Among 11 crystals of four elements, we look for one with a bulk modulus of 70.9 GPa, within 6.0 GPa. The bulk modulus is calculated for one candidate at a time with PBEsol in the unnamed code.

The table below gives the volume per atom for each candidate, taken from earlier calculations.

```
candidate	structure	volume per atom (Å³)
CuGeAsSe	R3m	21.4
Al2CuAuS4	I-4	19.2
Zn6Te3Se2S	P3m1	24.6
TiAl2W3C2	P-3m1	13.1
Hf2CrCN2	P3m1	10.7
TiAlIrW	F-43m	14.5
YGaCO	P6_3mc	13.5
YMn2GeC	Cmcm	13.7
HfTa3Al2C2	P3m1	14.6
InAgSeS	P3m1	20.4
TiTaNbAl5	P4/mmm	16.0
```

For crystals of four elements, earlier results suggest a useful rule: where the volume per atom is larger, the bulk modulus is mostly lower. This helps decide which candidate to try.

We start with Hf2CrCN2. Its bulk modulus is 251.9 GPa. The result is above the target. Turning to a crystal with a larger volume per atom, we pick CuGeAsSe (21.4 Å³) and get 72.2 GPa. The value now falls within the accepted range around the target, so this is the crystal the search was after.